To find which of 13 crystals that contain ruthenium had a density of states near the Fermi level of 0.28 states/eV per atom (tolerance 0.03 states/eV per atom), I calculated the density of states near the Fermi level candidate by candidate using VASP with r2SCAN. The mean nearest-neighbour distance of each candidate was already known from earlier calculations:

| candidate | structure | mean nearest-neighbour distance (Å) |
|---|---|---|
| RuWMo2 | Heusler | 2.711 |
| ZrRuSi2 | P4/mmm | 2.758 |
| RuWGe2 | Heusler | 2.657 |
| Sr2ZrRuO6 | I4/m | 2.125 |
| HfRu3N4 | C2/m | 2.126 |
| Ba2HfRuO6 | Fm-3m | 2.192 |
| AlCoCuRu | P4mm | 2.488 |
| RuMo | Pmma | 2.679 |
| PdRu3Ge4 | Pm | 2.482 |
| Al2NiRu | Heusler | 2.533 |
| RuAs | NiAs type | 2.515 |
| PtRuW2 | Pmm2 | 2.734 |
| AlCuRu | Imma | 2.481 |

In earlier results for crystals that contain ruthenium, the density of states near the Fermi level was mostly higher when the mean nearest-neighbour distance was larger, which I used to pick the next candidate.

I started with AlCoCuRu, which gave 0.74 states/eV per atom. Too high, so I moved to a smaller mean nearest-neighbour distance and tried HfRu3N4, whose mean nearest-neighbour distance is 2.126 Å. The result was 0.59 states/eV per atom. That was too high, so I took a crystal with a smaller mean nearest-neighbour distance next: Sr2ZrRuO6, with a mean nearest-neighbour distance of 2.125 Å. It gave 0.27 states/eV per atom. With this crystal inside the tolerance, the search was complete after three runs.